From a set of 10 crystals that contain oxygen, a crystal with a minimum direct gap of 6.85 eV (tolerance 0.10 eV) is sought. The calculations are carried out with PBE0@PBE in GPAW 26.7.0, for one candidate at a time. The calculations start from structures that had already been relaxed at the PBEsol level. The table below gives the known mean atomic mass for every candidate.

```
candidate	mean atomic mass (u)
Sr2ZrGeO6 (Amm2)	43.51
Zn2SiSnO6 (R3)	37.35
Ba2HgO3 (C2/c)	87.21
ZnBe3O4 (I-42m)	19.55
SiGeO4 (F-43m)	27.45
RbMgBO3 (P6_3/mmc)	28.10
K2BrClO6 (Cm)	28.95
NaNbO3 (R3c)	32.78
Rb3TaO8 (I-42m)	47.11
YTaGe2O6 (Fm-3m)	51.11
```

In earlier results for crystals that contain oxygen, those with a higher mean atomic mass have, for the most part, a smaller minimum direct gap. The selection of candidates takes this into account.

The first candidate is Rb3TaO8, whose minimum direct gap comes out as 6.54 eV. With the value too low, Sr2ZrGeO6 is chosen next for its lower mean atomic mass of 43.51 u. The calculation returns 5.18 eV. Contrary to expectation, Sr2ZrGeO6 gives a value further from the target. The mean atomic mass is evidently not the only factor, and the search proceeds. With the value too low, SiGeO4 is chosen next for its lower mean atomic mass of 27.45 u. The calculation returns 6.98 eV. The straight line defined by the last two results meets the target at a mean atomic mass of approximately 28.61 u. The next calculation is therefore for K2BrClO6, whose mean atomic mass of 28.95 u is the closest available, and it gives 6.12 eV. This lies below the target. With its lower mean atomic mass of 28.10 u, RbMgBO3 is calculated next and gives 6.86 eV. The result is within the tolerance, and the search ends with this crystal.